The aim is to find, among 14 crystals of space group Pm, one with a formation energy of -0.57 eV/atom, within 0.04 eV/atom. Candidates are calculated one at a time with PBE+D3(BJ) in VASP. For the candidates, earlier calculations provide the volume per atom listed here.

| candidate | volume per atom (Å³) |
|---|---|
| ZrTaTeS3 | 21.9 |
| Pt2Re2TeSe7 | 20.5 |
| TaAlSe2S2 | 20.6 |
| NbSnSe3S | 23.5 |
| NbWSeS3 | 18.7 |
| Sn4Te7Se | 30.3 |
| VInP2Cl2 | 20.3 |
| Nb3MoSe3S5 | 19.2 |
| NbSn3Se4S4 | 24.1 |
| SnTeS | 26.4 |
| CdSnO2 | 17.1 |
| TaMo3Te3S5 | 20.0 |
| WMo3Te2S6 | 19.2 |
| NbMo3Se2S6 | 18.2 |

The choice is guided by earlier results for crystals of space group Pm: those with a larger volume per atom mostly have a higher formation energy.

ZrTaTeS3 is the first candidate. Its formation energy is -1.18 eV/atom. Since the result is too low, SnTeS is chosen for its larger volume per atom (26.4 Å³). It gives -0.27 eV/atom. The last two results, joined by a straight line, suggest a volume per atom near 24.9 Å³. Next is NbSn3Se4S4 (24.1 Å³), the closest remaining, with -0.38 eV/atom. NbSnSe3S follows, as its volume per atom of 23.5 Å³ is smaller and the last result was too high. The result is -0.59 eV/atom. Here the result falls within the tolerance, identifying this crystal as the one looked for.